## Finding the pressure that gives AlNi2W (Heusler) a target maximum zone-centre phonon frequency without LO shift

We look for the pressure that brings the maximum zone-centre phonon frequency without LO shift of AlNi2W (Heusler) to 320.88 cm⁻¹, with a tolerance of 2.00 cm⁻¹. Each run uses PBEsol in Quantum ESPRESSO 7.5. For this task, you pick your runs from 0, 4, 8, 12 and 16 GPa and from nothing else.

The first run, at 0 GPa, gives 310.95 cm⁻¹.

Since the first run sits at an end of the available range and falls short of the target, the search continues on the one side that is left. The next run uses 8 GPa and gives 330.10 cm⁻¹.

From a linear estimate, the target lies at about 4.1 GPa. You run the nearest setting, 4 GPa, which gives 320.76 cm⁻¹.

That meets the target within the tolerance. The search ends here, after three runs.